# The pressure at which LiBr (rock salt) attains a specified minimum direct gap

This brief records a search for the pressure that brings the minimum direct gap of LiBr (rock salt) to 6.104 eV, to within 0.020 eV, using PBE as implemented in Quantum ESPRESSO. The admissible settings are limited to 0, 5, 10 and 15 GPa.

Starting at 15 GPa, the value obtained is 6.162 eV.

An extreme setting was used for the first run, and the resulting value exceeded the target. The remaining settings all lie on one side of it. Of these, 10 GPa came next and gave 6.101 eV.

With this result inside the tolerance, the search stops.